This search looks among 11 silver-doped crystals for one whose change in volume per atom equals 0.4 %, within 0.1 %. Candidates are calculated one after the other with MACE-MPA-0 in MACE.

Before the search begins, the distance to the site's neighbours of each candidate is taken from earlier calculations and listed in the table that follows.

```
candidate  crystal structure                      defect  mean distance to neighbours (Å)
LiAl2Pd              Heusler  Ag-doped, cell of 32 atoms                           2.7041
Sr2MgSO6               Fm-3m  Ag-doped, cell of 40 atoms                           2.2451
SiO2                P4_2/mnm  Ag-doped, cell of 24 atoms                           2.0062
Mg2PN3                Cmc2_1  Ag-doped, cell of 48 atoms                           2.2991
PtIrMo6                 Pm-3  Ag-doped, cell of 32 atoms                           2.8209
ZnAu               CsCl type  Ag-doped, cell of 32 atoms                           2.8595
CaZnO2                  P3m1  Ag-doped, cell of 48 atoms                           2.3661
AuPt3                   Cmmm  Ag-doped, cell of 32 atoms                           2.8277
CuPt                    R-3m  Ag-doped, cell of 32 atoms                           2.7286
Mg3ZnO4                 Cmmm  Ag-doped, cell of 32 atoms                           2.3036
CdAs2                 I4_122  Ag-doped, cell of 24 atoms                           2.7131
```

Among silver-doped crystals, a larger distance to the site's neighbours has mostly gone with a smaller change in volume per atom in earlier results. This trend guides the choice of candidates.

The first candidate is Ag-doped AuPt3, with a calculated change in volume per atom of -0.2 %. Because the value is too low, the search turns to Ag-doped CuPt, which has a smaller distance to the site's neighbours (2.7286 Å). The calculation gives 0.5 %. This value matches 0.4 % within the tolerance, so this crystal is the one that was looked for.